Adjusting biaxial strain in the (001) plane to reach a chosen in-plane stress in Al3Ga2As5 (I-4m2)

The aim of this search is to find the biaxial strain in the (001) plane at which the in-plane stress of Al3Ga2As5 (I-4m2) reaches −1.316 GPa, within 0.100 GPa. Each setting is checked by a calculation with GFN1-xTB in tblite. No runs can be made between the listed settings, which are -1.6, -0.8, +0.8 and +1.6 %.

A first calculation at +1.6 % yields 1.158 GPa. The value obtained so far is too high. Because more stretching needs more tensile stress, the search moves to +0.8 %, which gives 0.601 GPa. Drawing a straight line through the two most recent results puts the target near −1.95 %, so the next run uses the closest available setting, −1.6 %, and obtains −1.375 GPa. With this, the target of −1.316 GPa is met within the tolerance, and no further runs are needed.

The following table gathers the runs from the preceding steps, kept in the order in which they were made.

\begin{tabular}{lr}
\hline
strain (\%) & in-plane stress (GPa) \\
\hline
1.6 & 1.158 \\
0.8 & 0.601 \\
-1.6 & -1.375 \\
\hline
\end{tabular}